Finding a crystal with a given minimum direct gap among crystals that contain silicon

The search runs over 15 crystals that contain silicon. The target minimum direct gap is 2.255 eV, within 0.200 eV. One candidate at a time gets a TASK calculation in GPAW. The geometries were fixed in advance. They had been relaxed with HSE06.

Each candidate comes with a known mean atomic mass. The table shows these values.

```
candidate             structure  mean atomic mass (u)
Si3Ge3N8                     R3                    30
Cu2HgSiTeSeS2                Cm                    78
Ca2SiO4                  I4/mmm                    25
CdSiP2                    I-42d                    51
Zr2HfSiC4                  P3m1                    55
SiGe                      P-3m1                    50
CuAgHgSiS4                  I-4                    66
CdCuAgSiTe4                 I-4                   103
MgCuAgSiS4                  I-4                    44
Au2SiPbS4                  I222                    95
ZrSiSe4                I4_1/amd                    73
Cu2SiS3                  Cmc2_1                    42
SiGe                      P-6m2                    50
CaSiO3         cubic perovskite                    23
SiGe                zinc blende                    50
```

Here is a rule of thumb for crystals that contain silicon. When the mean atomic mass is higher, the minimum direct gap is mostly smaller. Earlier results support this, and we use it to choose.

The search begins with SiGe (P-6m2). Its minimum direct gap is 1.429 eV.

The result is too low, so the next mean atomic mass should be lower. Cu2SiS3 has 42 u. It gives 2.187 eV.

This meets 2.255 eV within the tolerance. So the search has found its crystal.